We determine, through calculations with PET-MAD-S 1.6 in UPET 0.3.1, the biaxial strain in the (010) plane at which the density of ZrTiN2 (C2) equals 6.61 g/cm³ within 0.02 g/cm³. Only the settings -4.5, -3, -1.5 and 0 % were available for the calculations, and any answer must be drawn from them.

At -4.5 %, the initial run gives 6.73 g/cm³. The value so far was too high. Because stretching a crystal usually lowers its density, the next run used -1.5 %, which gave 6.47 g/cm³.

A straight line through the last two runs reaches the target at about -3.1 %. The nearest available setting is -3 %, which gives 6.60 g/cm³. The result falls within the tolerance, which ends the search after three runs.

Each run described in this section appears in the table below, arranged in the order in which it was made.

```
strain (%)	density (g/cm³)
-4.5	6.73
-1.5	6.47
-3	6.60
```